Task: find the share of Ga replaced by Al at which the volume per atom of Ga4GeSb2Te (I-42m) reaches 27.862 Å³, within 0.030 Å³. Calculations with PBEsol in VASP answer this. Runs are possible only at 0, 25, 50, 75 and 100 %.

The first run, at 50 %, gives 27.743 Å³. The value falls short of the target. To find the direction, a second run is made at 0 %. Result: 27.433 Å³. The last two results, joined by a straight line, point to about 69 %. At 75 %, the closest setting, the value is 27.872 Å³. That is within the tolerance of the target, so the search ends.